### Tuning the band gap of W4Se5S3 (P3m1) by biaxial strain in the (0001) plane

Which biaxial strain in the (0001) plane gives W4Se5S3 (P3m1) a band gap of 0.320 eV, within 0.030 eV? Runs with LDA in GPAW 26.7.0 settle it. All crystal structures had been relaxed with r2SCAN+D3(BJ) before these calculations. No setting other than -2, -1, 0, +1 and +2 % can be run.

The first run, at 0 %, gives 0.671 eV. Too high. With a single point the direction is unknown, so we try +2 %, which gives 0.304 eV. That meets the target 0.320 eV within the tolerance. Search complete after two runs.